The question addressed here is what biaxial strain in the (001) plane gives LiZr2InNi (Cmmm) a density of 6.571 g/cm³, within 0.006 g/cm³. It is answered by a sequence of PBE calculations in GPAW 26.7.0. Calculations are available only at the following settings: -1, -0.5, 0, +0.5 and +1 %.

Starting at 0 %, the value obtained is 6.512 g/cm³.

So far the result is too low. It is known that stretching a crystal usually lowers its density. The search therefore moves to −0.5 %, which yields 6.542 g/cm³.

A linear estimate based on the last two results places the target near −0.98 %. The closest setting that can be used is −1 %, and it yields 6.573 g/cm³.

The deviation from the target is within the tolerance, and the search stops here.